We seek the share of Li replaced by Na at which Li2TaNbO6 (Amm2) has a density of 4.25 g/cm³, to within 0.02 g/cm³, and determine it with PBE calculations in VASP. For this question the available settings are 0, 25, 50, 75 and 100 %, and the answer must be drawn from among them.

The first run, at 0 %, gives 4.44 g/cm³. A value that is too high at the very edge of the range leaves only one side to search. Of the settings on that side, 25 % comes next. It gives 4.32 g/cm³.

By a linear estimate from the two latest runs the target lies at about 40 %, so the next run is made at 50 %, the nearest setting available. It gives 4.20 g/cm³. The search ends without a setting that meets the tolerance. The neighbouring settings 25 % and 50 % give results on either side of 4.25 g/cm³, and of these 50 % comes closest, with 4.20 g/cm³. Interpolating linearly between them places the target at about 40 %.